I look for a Young's modulus of 45 GPa, within 2 GPa, among 10 crystals that contain indium. The calculations are done with MACE-MPA-0 in MACE, one crystal at a time.

From earlier calculations I already know the formation energy of each candidate:

| candidate | structure | formation energy (eV/atom) |
|---|---|---|
| GdScIn | P6_3/mmc | −0.35 |
| In2Ag8AuSb | Amm2 | −0.01 |
| GaInSb2 | C222 | 0.01 |
| In3Ni2Au | Cmmm | −0.18 |
| AlInO3 | R-3 | −2.39 |
| Ga3In2P5 | R3m | −0.32 |
| Al2GaIn3Sb6 | P31m | −0.13 |
| In2AsP | R-3m | −0.02 |
| AlIn5As6 | Cm | −0.27 |
| Al3In2As3P2 | R3m | −0.38 |

Earlier results for crystals that contain indium show that those with a higher formation energy mostly have a lower Young's modulus. I use this to guide my choice.

To begin, I calculate GdScIn and obtain a Young's modulus of 64 GPa.

Since the value lies above the target, I choose a crystal with a higher formation energy. This is In3Ni2Au (−0.18 eV/atom), which gives 100 GPa.

With In3Ni2Au the value went the wrong way, contrary to the rule of thumb. Clearly the formation energy does not decide everything, and the search continues. Since the value lies above the target, I choose a crystal with a higher formation energy. This is GaInSb2 (0.01 eV/atom), which gives 45 GPa.

This is close enough to the target of 45 GPa, so I stop here with this crystal after three runs.